This section searches 15 crystals with the antifluorite structure for a band gap of 3.155 eV, with a tolerance of 0.100 eV. The band gap of each candidate is computed in turn with FLEUR at the WC level. Structural relaxation had been carried out beforehand with PBEsol. The following table gives the known mean atomic mass of every candidate.

| candidate | mean atomic mass (u) |
|---|---|
| Rb2S | 67.67 |
| In2Au | 142.20 |
| Na2O | 20.66 |
| Li2Se | 30.95 |
| In2Bi | 146.21 |
| In2Sn | 116.12 |
| Li2O | 9.96 |
| Na2Se | 41.65 |
| Li2S | 15.31 |
| K2Se | 52.39 |
| Al2Au | 83.64 |
| Ag2S | 82.60 |
| Be2C | 10.01 |
| In2Pt | 141.57 |
| Ir2Sb | 168.73 |

Among crystals with the antifluorite structure, a higher mean atomic mass has mostly gone together with a smaller band gap in earlier results, and the choice was made accordingly.

The search begins with Rb2S, which gives 2.080 eV. Because the result is too low, Na2O is calculated next, as its mean atomic mass of 20.66 u is lower. It gives 1.980 eV. This result for Na2O does not follow the rule of thumb, as it is further from the target. Other factors besides mean atomic mass must matter. Since the value is too low, the next candidate should have a lower mean atomic mass. Li2O (9.96 u) is chosen and gives 4.905 eV. From the last two results, a linear estimate gives roughly 16.36 u for the mean atomic mass. The candidate left that comes nearest is Li2S (15.31 u). It gives 3.201 eV. With this result the search is complete: this crystal is the one required.